I tried to determine the biaxial strain in the (001) plane at which LaFePdGe2 (F222) reaches a density of 7.816 g/cm³, allowing a deviation of 0.010 g/cm³. All runs were done with PET-OMat-S in UPET. I could only run the calculations at -2.4, -1.6, -0.8 and 0 %.

At 0 %, where I began, the value came out as 7.778 g/cm³. The value so far was too low. Since stretching a crystal usually lowers its density, I moved to -1.6 %, which gave 7.899 g/cm³. A straight line through the last two runs reaches the target at about -0.50 %. The nearest setting I could use was -0.8 %, and it gave 7.837 g/cm³. So the search ended here. The settings -0.8 % and 0 % are next to each other, and their results bracket 7.816 g/cm³ without either being close enough. I report -0.8 % as the closest, with 7.837 g/cm³. Drawing a straight line between the two results, I estimate that the target would be reached at about -0.52 %.

All of the runs from this section are summarised below in the order they were made.

```
strain (%)  density (g/cm³)
0                     7.778
-1.6                  7.899
-0.8                  7.837
```